Finding the share of Si replaced by Sn at which SiGe (zinc blende) reached a chosen density

Our goal was a density of 5.163 g/cm³, within 0.080 g/cm³, for SiGe (zinc blende). The question was which share of Si replaced by Sn gave this, and we found out by calculation with PBEsol in SIESTA 5.4.2. We restricted ourselves to 0, 25, 50, 75 and 100 %, because no calculations could be carried out at any other setting.

We started at 25 % and got 4.379 g/cm³. We were below the target and did not yet know the direction, so we tested 0 %. The result was 3.852 g/cm³. Because the last step went the wrong way, we turned around and tried 50 %. The result was 4.818 g/cm³. A linear estimate from the last two runs put the target near 68 %. We used 75 %, the closest setting we could take, and obtained 5.168 g/cm³. The value lay within the tolerance, and the search was complete after four runs.